A crystal with the wanted minimum optical phonon frequency among crystals of space group R3m

Goal: find a crystal among 9 crystals of space group R3m with a minimum optical phonon frequency of 23.4 cm⁻¹ ± 2.0 cm⁻¹. Each candidate gets its own LDA run in CP2K.

Here is the bulk modulus for each candidate, taken from earlier calculations.

| candidate | bulk modulus (GPa) |
|---|---|
| GeSnTeSe | 46 |
| Ga7AsP6 | 87 |
| GeBi2Te3S | 45 |
| ScGeBiTe4 | 44 |
| GeAs2Te3S | 48 |
| InBiSb2Te6 | 41 |
| Bi2Sb2Te3S3 | 44 |
| GaAlN2 | 160 |
| ZnCdSeS | 68 |

The choice leans on earlier results for crystals of space group R3m, where a higher bulk modulus has mostly meant a higher minimum optical phonon frequency. Starting with GeSnTeSe, the calculated minimum optical phonon frequency is 73.0 cm⁻¹. Too high. Going to a lower bulk modulus, I picked InBiSb2Te6 (41 GPa), which gives 23.1 cm⁻¹. This crystal fits the target of 23.4 cm⁻¹. The search ends here.